Setting the biaxial strain in the (100) plane to match a wanted mean nearest-neighbour distance for TlMo2BiO6 (Pmm2)

This search looks for the biaxial strain in the (100) plane that brings the mean nearest-neighbour distance of TlMo2BiO6 (Pmm2) to 2.129 Å within 0.002 Å, using VASP 6.6.1 with rev-vdW-DF2. Only the following settings are available for runs: -3, -1.5, 0, +1.5 and +3 %.

We start at 0 % and get 2.109 Å. The current result is too low. It is known that stretching a crystal usually moves its atoms apart, so the search continues with +1.5 %. This gives 2.120 Å. From the last two runs, a linear estimate lands at about +2.7 %. The closest setting we have is +3 %. There the value is 2.130 Å. This is within the tolerance of the target, so the search stops here.